The question here is at which biaxial strain in the (001) plane the band gap of CaMg2CdSe4 (Cm) reaches 2.458 eV, within 0.010 eV. Calculations with r2SCAN in VASP answer it. One thing to be aware of is that the setting cannot be varied freely. Runs are possible at 0, +1, +2 and +3 % and at no other values.

I started at 0 %, which gives 2.480 eV. Starting at an extreme setting has a useful consequence here: the value was too high, so every remaining candidate lies on the same side. The next run used +2 % and returned 2.371 eV.

With the target somewhere between 0 % and +2 %, the obvious next setting is +1 %. The result is 2.453 eV. Since this is within the tolerance, the search is finished, with three runs in total. Exactly 2.458 eV would lie at about +0.81 %, judging by interpolation between the runs.